This entry records a search for the share of Se replaced by S at which Bi2TeSe2 (R-3m) has a lattice parameter c of 10.01 Å, to within 0.01 Å. All runs use rVV10 in the unnamed code. No settings other than 0, 25, 50, 75 and 100 % could be computed in this series.

A first calculation was made at 75 %. It gave 9.96 Å. The value falls short of the target, and one run alone does not indicate the direction. A second run at 50 % gave 10.01 Å. This result falls within the accepted tolerance around the target of 10.01 Å. No further setting was tested.